Protocol: selecting one of the crystals that contain copper by its density

Which of 10 crystals that contain copper has a density of 4.46 g/cm³, within 0.20 g/cm³? I calculate the density candidate by candidate with PET-OMat-S in UPET.

The candidates and their known mean atomic masses:

| candidate | structure | mean atomic mass (u) |
|---|---|---|
| CuIr | Cmmm | 127.9 |
| Cu3Se2 | P4mm | 69.7 |
| Cu8Pt | I4/mmm | 78.2 |
| Al2CuAg | P-6m2 | 56.3 |
| CuSe2 | Pa-3 | 73.8 |
| Al2Cu | P-3m1 | 39.2 |
| NiCuAuSn | Pmm2 | 109.5 |
| Mn2Cu2AsP | P4mm | 57.1 |
| CuHgTeS | R3m | 105.9 |
| CoCu3 | P6_3/mmc | 62.4 |

Among crystals that contain copper, a higher mean atomic mass has mostly gone with a higher density in earlier results. I let this guide my choice.

I start with Al2CuAg. Its density comes out as 6.14 g/cm³.

Since the result exceeds the target, I choose Al2Cu, with a lower mean atomic mass of 39.2 u. It yields 4.44 g/cm³.

That matches the target of 4.46 g/cm³ within the tolerance, and I stop after two runs.